The question is at which thickness of a film with (110) faces the mean nearest-neighbour distance of GaN (zinc blende) reaches 1.928 Å, within 0.002 Å. We answer it with PBEsol calculations in Quantum ESPRESSO 7.5. Runs exist for 6.4, 11.1, 15.9 and 20.7 Å. Those are the only settings we can pick from.

The first run, at 6.4 Å, gives 1.887 Å. So the opening run was at the edge of the range, and it gave too low a value. There is no room to go further out, which means every remaining candidate is on one side. We take 11.1 Å next and get 1.913 Å.

That went the right way without reaching the target. Going further, to 15.9 Å, gives 1.922 Å. We moved in the right direction but fell short, so the next run is further on, at 20.7 Å, giving 1.929 Å. That meets the target of 1.928 Å within the tolerance. The search took four runs in total.